Looking for the pressure that gives GeSn2C (P-4m2) the wanted maximum zone-centre phonon frequency without LO shift

Looking for the pressure that puts the maximum zone-centre phonon frequency without LO shift of GeSn2C (P-4m2) at 516 cm⁻¹ to within 2 cm⁻¹, using r2SCAN calculations in the unnamed code. The available settings are limited to 0, 2, 4 and 6 GPa, and the answer must be sought among these.

We started at 0 GPa and got 479 cm⁻¹. Since the first run already used an extreme setting and its value was too low, the search can only move one way. 4 GPa is next and gives 504 cm⁻¹.

Going by a linear estimate, about 5.9 GPa. The nearest setting is 6 GPa, giving 515 cm⁻¹. That is within the tolerance, so the search stops here after three runs.